The search ran over 8 films that contain barium, looking for an ionisation energy of 4.2 eV within 0.1 eV. Candidates were calculated one after another with LAK in VASP. All the crystal structures had been relaxed beforehand with r2SCAN, and those were the structures the calculations used.

Earlier calculations had already given us the band gap of all the candidates. They are listed here.

```
candidate,crystal structure,film,band gap (eV)
BaCl2(001),Pnma,4.7 Å,6.31
BaCSNCl(010),P2_1/m,4.6 Å,4.64
BaCd2P2(10-11),P-3m1,6.9 Å,1.67
BaO2(001),I4/mmm,10.1 Å,2.98
BaGeO3(001),P2_12_12_1,19.3 Å,4.04
Ba2YNbO6(110),Fm-3m,6.0 Å,2.50
Ba2TlPCl2(11-20),P-6m2,8.9 Å,0.64
BaSrTe2(001),–,"13 Å, Ba at the surface",2.06
```

We relied on a trend from earlier results for films that contain barium: a larger band gap mostly came with a higher ionisation energy.

The first candidate was BaCSNCl(010), and its ionisation energy came out as 6.8 eV. With the result above the target, we chose BaCd2P2(10-11), which had a smaller band gap at 1.67 eV, and got 3.8 eV. Joining the last two results with a straight line, we put the target at a band gap of roughly 2.07 eV. We took BaSrTe2(001), the closest one left at 2.06 eV, and got 4.2 eV. This was the crystal we wanted, so we stopped there.